The aim is to find which of 14 crystals of three elements has a transverse speed of sound of 1.297 km/s, within 0.100 km/s, calculating one candidate at a time with PBEsol in the unnamed code. Known values of mean atomic mass for the candidates are collected below.

```
candidate  structure  mean atomic mass (u)
VWSi4         P4/mmm                    58
In5BN6          P31m                    56
Li2PtO2         Immm                    48
GeSn2Te4        C2/m                   117
YSc2N3        P2_1/m                    37
TaRuGe        P4/nmm                   118
YScO3           Pnma                    36
TiNbSi4         Amm2                    42
Sr3P2O8         R-3m                    35
TiAlW2        P4/mmm                   111
CuPdO2          R-3m                    50
CdSn5Se6        C2/m                    98
TmInAu2      Heusler                   169
AlCuTe2        I-42d                    86
```

Guiding the choice is a rule from earlier results for crystals of three elements: as mean atomic mass rises, transverse speed of sound mostly falls.

1. A first calculation on TiNbSi4 yields 4.556 km/s.
2. Too high. Next is TmInAu2, whose mean atomic mass of 169 u is higher, with a result of 1.271 km/s.

With this result the crystal that was looked for has been found.